## Finding the pressure that gives ZrTiW2Si4 (Pmm2) the wanted lattice parameter c

This part looks for the pressure that gives ZrTiW2Si4 (Pmm2) a lattice parameter c of 4.85 Å, within 0.01 Å. All runs use r2SCAN in VASP 6.6.1. The workflow supports runs at 0, 4, 8 and 16 GPa and at no other settings.

We start at 0 GPa, which gives 4.98 Å. The value so far is too high. Since pressure usually shortens the lattice parameters, the next setting to try is 4 GPa, which gave 4.91 Å. The linear estimate from the last two runs is about 7.4 GPa. The nearest setting we can use is 8 GPa, and it gives 4.85 Å. This is close enough to the target of 4.85 Å, and the search ends after three runs.